Pressure as a route to a target basal-plane lattice thermal conductivity at 300 K in KLaS2 (R-3m)

The question is at which pressure the basal-plane lattice thermal conductivity at 300 K of KLaS2 (R-3m) reaches 6.0 W/(m K), within 0.2 W/(m K). Calculations with PET-OMat-S in UPET answer it. Calculations are available only at 0, 1.5, 3 and 4.5 GPa, so the answer must be chosen from these settings.

The first run, at 0 GPa, gives 3.8 W/(m K). The opening run, at the outermost setting, returned a value that is too low. The remaining candidates all lie on one side of it, so 3 GPa follows, with a result of 6.0 W/(m K). This meets the target: at 3 GPa, the value is 6.0 W/(m K), found after two runs.